## Finding the biaxial strain in the (0001) plane at which Al3In3As5P (P3m1) reaches a chosen strain normal to the plane

Calculations with PET-OMAD-S in UPET are used to find out which biaxial strain in the (0001) plane brings the strain normal to the plane of Al3In3As5P (P3m1) to 0.798 %, to within 0.200 %. Calculations can only be carried out at the following settings: -3, -1.5, +1.5 and +3 %.

A first run is made at −3 %, and it gives 1.864 %.

The current result is too high. From physics it is known that a crystal that is stretched in a plane usually gets thinner across it. Following this, the next run used −1.5 % and gave 0.913 %. The result is within the tolerance, so the search is complete after two runs.